At which biaxial strain in the (100) plane does the minimum direct gap of Si3Ge3N8 (Pm) reach 3.018 eV, within 0.020 eV? PW91 calculations in SIESTA answer this. Before the property calculations, each structure was relaxed with PBE. The available settings are 0, +1, +2 and +3 %, and no others.

We start at 0 % and obtain 3.134 eV. The first run used an end setting of the range and its result was too high, so only settings on one side remain. The next is +1 %, which gives 3.030 eV. That meets the target 3.018 eV within the tolerance. Search complete after two runs.